## Finding the strain along [0001] under uniaxial stress that gives ZrTi2Nb2N5 (R3m) a target volume per atom

We search for the strain along [0001] under uniaxial stress that brings the volume per atom of ZrTi2Nb2N5 (R3m) to 10.21 Å³ within 0.01 Å³, using PBEsol in VASP 6.6.1. Runs are available at -3.6, -2.4, -1.2 and 0 % and at no other setting.

A first calculation at 0 % gives 10.28 Å³. It is known that stretching a crystal usually gives it more volume. As the present result is too high, the search continues with -2.4 % and finds 10.21 Å³. This is within the tolerance, so the search ends.